# Films with (110) faces that contain silicon screened by density of states near the Fermi level

The target was a density of states near the Fermi level of 1.105 states/eV per atom, within 0.020 states/eV per atom, among 11 films with (110) faces that contain silicon. Each candidate was calculated separately with PBE in SIESTA 5.4.2. Before the search, the mean nearest-neighbour distance of each candidate was known from earlier calculations. The values were these.

```
candidate        crystal structure                     film  mean nearest-neighbour distance (Å)
Hf2CoPtSi2(110)                  –   8 Å, Pt at the surface                                 2.43
NiPtSi2(110)                     –   9 Å, Ni at the surface                                 2.35
NiIrSi2(110)                Pmc2_1                    8.7 Å                                 2.33
NiPt2RuSi4(110)                  –   9 Å, Ru at the surface                                 2.36
Ni2SiGe(110)                  Pmm2                    4.6 Å                                 2.36
NiPt2IrSi4(110)                  –   9 Å, Ir at the surface                                 2.36
Al3Ru5Si2(110)                   –  11 Å, Si at the surface                                 2.55
HgRu2Si(110)                P4/mmm                    8.3 Å                                 2.57
LaTiSi2(110)                Pmn2_1                   10.1 Å                                 2.60
HfCoSi(110)                      –   8 Å, Co at the surface                                 2.38
CoNiPt2Si4(110)                  –   9 Å, Co at the surface                                 2.34
```

For films with (110) faces that contain silicon, earlier results showed that the density of states near the Fermi level was mostly higher where the mean nearest-neighbour distance was larger. The search made use of this.

1. The first candidate was NiIrSi2(110), with a density of states near the Fermi level of 0.493 states/eV per atom.
2. This was too low, so a crystal with a larger mean nearest-neighbour distance came next: HgRu2Si(110), with 2.57 Å. It gave 1.104 states/eV per atom.

This was the crystal that had been looked for, and the search ended.